This section looks for a density of 4.499 g/cm³, to within 0.200 g/cm³, among 11 crystals of the CsCl type that contain magnesium. The density of each candidate is computed separately with SevenNet-0 in SevenNet 0.13.0. The table below gives the known mean atomic mass of every candidate.

| candidate | mean atomic mass (u) |
|---|---|
| MgMn | 39.6 |
| MgIn | 69.6 |
| MgAu | 110.6 |
| MgRh | 63.6 |
| MgAg | 66.1 |
| MgO | 20.2 |
| PrMg | 82.6 |
| YMg | 56.6 |
| MgSc | 34.6 |
| LiMg | 15.6 |
| MgPd | 65.4 |

Earlier results for crystals of the CsCl type that contain magnesium show that those with a higher mean atomic mass mostly have a higher density. This trend guides the choice of candidates.

1. The first candidate is MgSc, with a density of 2.463 g/cm³.
2. The result falls short of the target. The next candidate therefore has a higher mean atomic mass: YMg (56.6 u), which gives 3.417 g/cm³.
3. From a straight line through the two latest results, the target corresponds to a mean atomic mass of roughly 81.6 u. Among the remaining crystals, PrMg (82.6 u) is closest. Its result is 4.572 g/cm³.

With a result inside the tolerance, this is the crystal sought, found after three runs.